Which of 11 crystals of space group C222 has a longitudinal speed of sound of 3.9 km/s within 0.1 km/s? To answer this, candidates were calculated one after another using GFN1-xTB as implemented in tblite.

For reference, the values of volume per atom obtained in earlier calculations are summarised below for all candidates.

```
candidate    volume per atom (Å³)
In3AsP2                     27.03
Al4GaInAs6                  22.63
Al4GaInP6                   22.34
Si4GeSn                     23.77
Al6SbAsP4                   21.94
Al2Ga3InAs6                 23.29
In6AsP5                     26.83
AlGa2In2P5                  23.51
In3As2P                     27.52
Al6P5N                      19.87
In6P5N                      24.93
```

For crystals of space group C222, earlier calculations indicate that the longitudinal speed of sound is mostly lower where the volume per atom is larger. This relation informed the order in which candidates were examined.

For Al4GaInAs6, taken first, the result is 4.6 km/s.

The value lies above the target. The next candidate, Si4GeSn, has a larger volume per atom of 23.77 Å³ and yields 6.0 km/s.

That Si4GeSn lies further from the target than expected shows that the volume per atom is not all that matters. Since the result is too high, a candidate with a larger volume per atom was selected, namely In3AsP2 (27.03 Å³), which gives 4.3 km/s.

Being above the target, this result points to a larger volume per atom. In3As2P, with 27.52 Å³, was therefore calculated next and gives 3.9 km/s.

The search thus ends with this crystal, whose value agrees with the target of 3.9 km/s within the tolerance.